Which of 16 crystals of three elements has a density of 5.24 g/cm³, within 0.50 g/cm³? We calculate the density one candidate at a time with PBEsol in VASP.

Already known for all candidates is the mean atomic mass, shown below.

```
candidate	mean atomic mass (u)
LiBeAs (P4/nmm)	30
CuAsN2 (P1)	42
Mg2TeS (P-4m2)	52
Mn2AsN (P-6m2)	50
Fe2CoPt5 (P4/mmm)	143
InPbI3 (Cmcm)	141
Hf4CoP (P4/mcc)	134
Ta2WN3 (R32)	98
MgNi2O4 (I4_1/a)	29
In6As5P (P3m1)	91
In3AgAu2 (R3m)	141
Si5Ge6Sn3 (R3m)	67
AgNbO3 (R-3)	50
KErH2 (P-3m1)	52
Ga3SbN2 (P6_3mc)	60
MgTiO3 (cubic perovskite)	24
```

Guided by earlier results, in which crystals of three elements with a higher mean atomic mass mostly show a higher density, the search proceeds accordingly.

First, Si5Ge6Sn3 is calculated: 4.60 g/cm³. To raise the result, the next candidate has a higher mean atomic mass: In6As5P at 91 u, yielding 5.45 g/cm³. This is the crystal sought, found after two runs.